Using PBEsol in VASP, we calculate the formation energy of 12 crystals that contain manganese one at a time until we find one at -2.954 eV/atom, within 0.080 eV/atom. For each candidate, the mean nearest-neighbour distance is known from previous calculations, as listed below.

| candidate | structure | mean nearest-neighbour distance (Å) |
|---|---|---|
| Ca2Ti2MnO8 | C2/m | 1.957 |
| Li2Mn3Te4 | Cm | 2.705 |
| Mn2C | I4/mcm | 2.068 |
| MnAl2RePb2 | P-4m2 | 2.665 |
| Mn4Al5Co | P4/mmm | 2.530 |
| MnCo2Pt | Pmmm | 2.443 |
| HfMn6Ge6 | P6/mmm | 2.500 |
| MnAlFeCo | F-43m | 2.430 |
| NbVMn2O6 | R3 | 1.988 |
| VMn3Al2B4 | Cm | 1.997 |
| MnFeNi2 | Cmmm | 2.471 |
| MnRuP2 | P2_1/m | 2.277 |

Within crystals that contain manganese, earlier results link a larger mean nearest-neighbour distance to a higher formation energy in most cases. This relation shapes the choice of candidates.

1. Our first calculation was for HfMn6Ge6. Its formation energy is -0.353 eV/atom.
2. The target lies lower, so we went to a crystal with a smaller mean nearest-neighbour distance: Ca2Ti2MnO8, at 1.957 Å, which gives -2.939 eV/atom.

The result lies close enough to -2.954 eV/atom, which makes this crystal the one we wanted. The search ended after two runs.